There are 9 crystals of three elements to choose from. We want one with a minimum direct gap of 0.9 eV, give or take 0.1 eV. We calculate one candidate at a time with PBE+D3 in Quantum ESPRESSO. For each candidate, the formation energy is already known from earlier calculations. The table shows these values.

```
candidate        formation energy (eV/atom)
ZnCdTe2 (P-4m2)                     -0.3984
K2AuP (Cmcm)                        -0.4456
Cd4HgTe5 (Imm2)                     -0.3363
AlInP2 (R3m)                        -0.4187
Zn2AsI (P3m1)                       -0.3412
ZnPbTe2 (P-4m2)                     -0.2363
Al2SbAs (P3m1)                      -0.2776
Zn4HgTe5 (Imm2)                     -0.3390
MgZnTe2 (P-4m2)                     -0.6210
```

For crystals of three elements, earlier results show that the formation energy and the minimum direct gap mostly move in opposite ways. So a higher formation energy points to a smaller minimum direct gap. I chose candidates with this in mind. For Cd4HgTe5, the first candidate, we get 0.3 eV. This is too low. So we pick a crystal with a lower formation energy: AlInP2, with -0.4187 eV/atom. It gives 1.5 eV. A linear estimate from the last two results gives a formation energy of about -0.3775 eV/atom. ZnCdTe2 is the closest of the remaining candidates, with -0.3984 eV/atom. It gives 0.9 eV. This is within the tolerance of the target. So this is the crystal we were looking for.